The question here is at which biaxial strain in the (001) plane the band gap of GeSe2 (I-42d) reaches 3.424 eV, within 0.004 eV. We answer it with evGW@r2SCAN calculations in VASP. The crystal structures were relaxed beforehand with HSE06. Runs can be done at 0, +0.8, +1.6 and +2.4 %, but not at any setting in between or beyond.

The first run, at 0 %, gives 3.363 eV.

The first run used the setting at one end of the range, and its value came out too low. That leaves only settings on one side, so the next run uses +1.6 %. It gives 3.422 eV.

That is close enough to the target of 3.424 eV, so the search ends after two runs.